This search looks for the biaxial strain in the (010) plane at which the band gap of Ge2SeS (Pmn2_1) hits 1.04 eV to within 0.03 eV, using rev-vdW-DF2 as implemented in VASP. Calculations can be done at -1.2, 0, +1.2 and +2.4 %, and at no other setting.

We start at 0 % and get 0.78 eV. That is too low, and a single run does not tell us which way to go, so we make a second run at −1.2 %. It gives 0.50 eV. From the last two runs, a straight line predicts the target at roughly +1.1 %. The nearest setting on offer is +1.2 %. It yields 1.05 eV. That is close enough to 1.04 eV to count, so the search ends after three runs.